# Which of the crystals of space group P31m has the wanted lattice parameter a

We search 10 crystals of space group P31m for a lattice parameter a of 7.7874 Å, within 0.0900 Å. Candidates are calculated one by one with PBE+D3(BJ) in CP2K.

The mean atomic mass is already known for each candidate.

```
candidate      mean atomic mass (u)
AlGa2In3As3P3                 69.05
Si5SnC6                       27.60
Al3Ga3Sb3As2P                 69.68
Cd6Te3SeS2                   100.03
Al3Ga3Sb3AsP2                 66.02
Al2GaB3P3N3                   24.25
Si5PbC6                       34.97
Si5GeC6                       23.76
Cd3Te2Se                     111.90
Hg6Te3SeS2                   144.12
```

A guide for crystals of space group P31m: when the mean atomic mass is higher, the lattice parameter a is mostly larger. Earlier results show this.

The first candidate is Cd6Te3SeS2. Its lattice parameter a comes out as 7.6470 Å. Since the value is too low, the next candidate has a higher mean atomic mass. That is Cd3Te2Se, with 111.90 u. Its result is 7.8293 Å. The target was 7.7874 Å, and this crystal meets it. We stop after two runs.